The question here is at which biaxial strain in the (001) plane the in-plane stress of Sr3HfTiO7 (I4mm) reaches 3.829 GPa, within 0.800 GPa, and we answer it with r2SCAN calculations in VASP. Keep in mind, though, that runs are possible at -2.4, -1.2, +1.2 and +2.4 % and nowhere in between.

We start at −1.2 %, which gives −4.156 GPa. What we have so far is too low. Physics helps here: more stretching needs more tensile stress. Following that, the next setting is +2.4 %, and it gives 6.801 GPa. A straight line through the last two runs reaches the target at about +1.4 %. The nearest setting we can use is +1.2 %, and it gives 3.630 GPa. That result is within the tolerance, and the search ends.